Here we search among 16 crystals of space group I-4 for one with a band gap of 3.3 eV, within 0.2 eV. Each candidate is calculated in turn with PBEsol in GPAW 26.7.0.

The mean atomic mass of each candidate is already known and is listed below.

```
candidate,mean atomic mass (u)
MgCu2GeTe4,92
CuAgHgGeS4,72
SiGeSn2O8,39
Al2AsPO8,24
BSbO4,33
CsAs4F13,38
Mg5Te4Se,71
VBS4,32
SrW2PbO8,66
AlGaAg2Se4,79
GaAuHg2Te4,147
ZnIn2Te4,115
ZrSi5N8,25
AlGaAg2Te4,103
Ga4SiGeS2,55
AlCuSn2P4,56
```

Previous results for crystals of space group I-4 point to a simple trend, in which those with a higher mean atomic mass mostly have a smaller band gap. The choice of candidates follows this trend.

Our first choice is VBS4. Its band gap is 0.5 eV. To bring the result up, we choose Al2AsPO8, whose mean atomic mass is lower at 24 u. The calculation gives 4.7 eV. A straight line through the last two results puts the target at a mean atomic mass of about 27 u. Of the candidates left, ZrSi5N8 comes nearest (25 u), and it gives 3.3 eV. This crystal meets the target of 3.3 eV within the tolerance, which ends the search after three runs.